# Finding the biaxial strain in the (0001) plane that gives Ga5In3Se6S2 (P3m1) a chosen band gap

At which biaxial strain in the (0001) plane does the band gap of Ga5In3Se6S2 (P3m1) reach 1.435 eV, within 0.030 eV? Calculations with r2SCAN+D3(BJ) in GPAW answer the question. Calculations are available only at -1, 0, +1 and +2 %.

The calculation at 0 %, the first in the series, gives 1.230 eV.

That is too low. To find out which way the value moves, a second run is made at +1 %, and it gives 1.031 eV.

A straight line through the last two runs reaches the target at about −1.0 %. The nearest available setting is −1 %, which gives 1.440 eV.

That is close enough to the target of 1.435 eV, and the search stops here.

For reference, the runs are summarized below in the order in which they were performed.

```
strain (%)	band gap (eV)
0	1.230
1	1.031
-1	1.440
```